The aim is to find the share of As replaced by P that brings the lattice parameter c of GaAlAs2 (Cm) to 7.739 Å within 0.020 Å, using PET-MAD-S 1.6 calculations performed in UPET. The available runs are restricted to the settings 0, 33.3, 66.7, 83.3 and 100 %.

The first run, at 83.3 %, gives 7.776 Å. The result lies above the target. To establish the direction, a second calculation is carried out at 66.7 %, which yields 7.827 Å.

A linear estimate from the last two runs places the target near 95 %. The closest setting available, 100 %, yields 7.728 Å. This meets the target within the tolerance, and the search is concluded.